Finding a crystal with a given band gap among crystals of space group Cm that contain oxygen

We are looking for a crystal among 8 crystals of space group Cm that contain oxygen whose band gap is 2.30 eV to within 0.10 eV. The band gap is calculated for one candidate after another, using PBEsol in GPAW. The following table gives, for each candidate, the formation energy found in earlier calculations.

```
candidate   formation energy (eV/atom)
BaSrAs2O6                      −1.9918
Ta2FeBiO8                      −2.1739
HfIn2SiO7                      −2.3834
Sc2HfGeO7                      −3.0124
BaSrP2O6                       −2.4033
LaSc3Bi2O9                     −2.6709
BaSrSb2O6                      −2.0920
BaTaNb2O6                      −2.3470
```

To choose among the candidates, we relied on a trend seen in earlier results for crystals of space group Cm that contain oxygen: a higher formation energy mostly goes with a smaller band gap.

1. First we calculate BaTaNb2O6, which gives 0.00 eV.
2. The result is below the target. Following the rule of thumb, we turn to a lower formation energy and try Sc2HfGeO7 (−3.0124 eV/atom), which gives 4.37 eV.
3. If the result changes linearly with the formation energy through the last two points, the target lies at about −2.6972 eV/atom. We therefore take LaSc3Bi2O9, whose formation energy of −2.6709 eV/atom is the closest left, and get 2.24 eV.

This crystal fulfils the target of 2.30 eV. It is the one we were looking for, found after three runs.